We look for the share of Hg replaced by Cd that brings the transverse speed of sound of HgS (zinc blende) to 1.885 km/s (tolerance 0.020 km/s), using PBEsol in VASP 6.6.1. Runs are possible only at 0, 25, 50, 75 and 100 %.

The first try uses 0 % and yields 1.453 km/s.

The first run sits at an end of the available range, and its value is too low. This leaves settings on one side only. The next run uses 50 % and gives 1.631 km/s.

The direction is right, but the step is too short. At 75 %, the value becomes 1.748 km/s.

The change points the right way but falls short. We continue to 100 % and get 1.894 km/s.

This meets the target of 1.885 km/s within the tolerance, and the search stops.

To reach 1.885 km/s exactly, interpolation suggests a setting of about 98.5 %.